Using LDA in GPAW, we searched for the thickness of a film with (100) faces at which the mean nearest-neighbour distance of ZnGeN2 (Pna2_1) came to 1.842 Å, within 0.003 Å. Runs were possible only at the settings 5.4, 8.1, 10.8 and 13.5 Å, so the calculations were limited to these values.

The first setting tried was 13.5 Å, and the result was 1.851 Å. With the first result too high at the outermost setting, only one direction was left to search. I then ran 8.1 Å, and it gave 1.826 Å. Because the target lay between the values at 8.1 Å and 13.5 Å, the next run was placed at 10.8 Å, in between, and it gave 1.841 Å. Since this lay within the tolerance, no further runs were needed, and three runs had been made in total.